# Finding the pressure at which Rb2TaNbO6 (Pmm2) reaches a target density

To locate the pressure at which Rb2TaNbO6 (Pmm2) attains a density of 6.619 g/cm³ within 0.040 g/cm³, we performed r2SCAN calculations in VASP at several settings. Runs are available at 0, 5, 10 and 20 GPa and at no other setting.

The search opens with a run at 5 GPa, which gives 6.904 g/cm³.
As the current result is too high and pressure raises the density, the search continues on the side this indicates, with 0 GPa. That run gives 6.631 g/cm³.
This lies within the tolerance around the target of 6.619 g/cm³, so the search ends here after two runs.